# Finding a match in formation energy among crystals of space group I-42d

The goal is to find, among 11 crystals of space group I-42d, a crystal whose formation energy is -0.65 eV/atom to within 0.05 eV/atom. The formation energy was computed with PBEsol in SIESTA 5.4.2, candidate by candidate. Earlier calculations give the following mean nearest-neighbour distance for the candidates:

| candidate | mean nearest-neighbour distance (Å) |
|---|---|
| MgSiN2 | 1.85 |
| InCuTe2 | 2.63 |
| Cd2TeS | 2.59 |
| TiZnN2 | 1.95 |
| GaCuS2 | 2.29 |
| MgGeBi2 | 2.79 |
| Zn2SiO4 | 1.74 |
| InAgS2 | 2.50 |
| MgSiAs2 | 2.44 |
| MgSiP2 | 2.33 |
| CdSiP2 | 2.34 |

Earlier results for crystals of space group I-42d show that a larger mean nearest-neighbour distance mostly goes with a higher formation energy, so that's a useful guide for picking the next candidate.

First up: TiZnN2, with a formation energy of -1.17 eV/atom. The value falls short, so the search moves to a larger mean nearest-neighbour distance. GaCuS2, with 2.29 Å, comes out at -0.67 eV/atom. This crystal fits -0.65 eV/atom, which means the search is over after two runs.